Task for NiCu3Ag2Sn2 (R3m): tune the pressure until the density hits 9.50 g/cm³, within 0.02 g/cm³. All runs use MACE-MPA-0 in MACE. We can run the calculations only at 0, 1.5, 3 and 4.5 GPa.

Starting point 0 GPa. Result: 9.11 g/cm³. The value so far is too low. Since pressure raises the density, the next run moves to 1.5 GPa, which gives 9.25 g/cm³.

We fit a straight line to the last two runs, which hits the target near 4.2 GPa. The run at 4.5 GPa, closest to that, gives 9.51 g/cm³. This meets the target of 9.50 g/cm³, so no further runs are needed.